At what biaxial strain in the (0001) plane does the volume per atom of SiO2 (P3_121) come to 12.87 Å³, to within 0.04 Å³? I looked for it with PET-OMAD-S, run in UPET. Any run would have to use one of 0, +1.2, +2.4 and +3.6 %.

I started at +3.6 %. That gives 13.71 Å³.

Right now the value is too high. Since stretching a crystal usually gives it more volume, I moved to +1.2 %. The value there is 13.16 Å³.

A linear estimate through the last two runs points to about -0.1 %. 0 % is the nearest setting available, and it gives 12.89 Å³.

So the answer is 0 %, where the result is 12.89 Å³. The search took three runs.